The question here is which of 13 crystals that contain nitrogen has a band gap of 0.559 eV, within 0.100 eV. We calculate the band gap one candidate at a time with SCAN in VASP. These calculations use structures that were relaxed with a different method, PBE.

The mean atomic mass is known for each crystal on the list:

```
candidate  structure  mean atomic mass (u)
MgSiN2        Pna2_1                 20.10
TiTa2CN2          Cm                 74.97
GaInAsN          R3m                 68.37
GaSbN2         P-4m2                 54.87
YSc6InN8        C2/m                 36.59
YN         rock salt                 51.46
WN            P6_3mc                 98.92
Sc5AlN6         C2/m                 27.98
YSc2GaN4         R3m                 38.07
Si2GeN4        I-42d                 26.40
Zr3Si3N8          Pm                 33.57
YAl3N4          C2/m                 28.23
Al2InBN4        Pmm2                 29.45
```

To choose the next candidate, we lean on earlier results for crystals that contain nitrogen, which show that those with a higher mean atomic mass mostly have a smaller band gap.

First up is YSc2GaN4, with a band gap of 0.947 eV. Too high. YN, whose mean atomic mass is 51.46 u, is higher in mean atomic mass and gives 0.605 eV. This is the one, so we stop the search here.